Which of the crystals of two elements has the wanted minimum direct gap

Among 8 crystals of two elements, we look for a minimum direct gap of 1.26 eV within 0.10 eV. Candidates are run one after another, with LDA+SOC in GPAW. Before the calculations, the structures were relaxed with r2SCAN+rVV10.

The table lists the known mean atomic mass of every candidate.

```
candidate          mean atomic mass (u)
BN (P6_3/mmc)                      12.4
PtO2 (CdI2 type)                   75.7
GeH4 (P2_12_12_1)                  15.3
GeTe (Pnma)                       100.1
MoSe2 (P6_3/mmc)                   84.6
CdI2 (CdI2 type)                  122.1
MoTe2 (P6_3/mmc)                  117.0
PtS2 (CdI2 type)                   86.4
```

In crystals of two elements, a smaller minimum direct gap mostly goes with a higher mean atomic mass, according to earlier results. This guides the search.

The search begins with GeTe. The result is 0.36 eV.

This is too low, so we pick a crystal with a lower mean atomic mass: PtO2, at 75.7 u. It gives 1.82 eV.

A straight line through the last two results puts the target at a mean atomic mass of about 85.1 u. Of the remaining crystals, MoSe2 comes nearest (84.6 u). It gives 1.31 eV.

This crystal is the one we were looking for.